# Pressure needed for a given density in Sn2Te6C (C222)

Target for Sn2Te6C (C222): density of 4.77 g/cm³, tolerance 0.03 g/cm³. The setting varied is pressure. Calculations use PET-OMat-S in UPET 0.3.1. We can compute at 0, 1, 2 and 3 GPa, and at no setting in between.

First run at 0 GPa gives 4.15 g/cm³. Current result: too low. Because pressure raises the density, 2 GPa is the setting to try next. The run gives 4.58 g/cm³. The last two runs put the target at about 2.9 GPa on a straight line. The closest setting, 3 GPa, gives 4.76 g/cm³. Close enough to the target of 4.77 g/cm³. Search finished.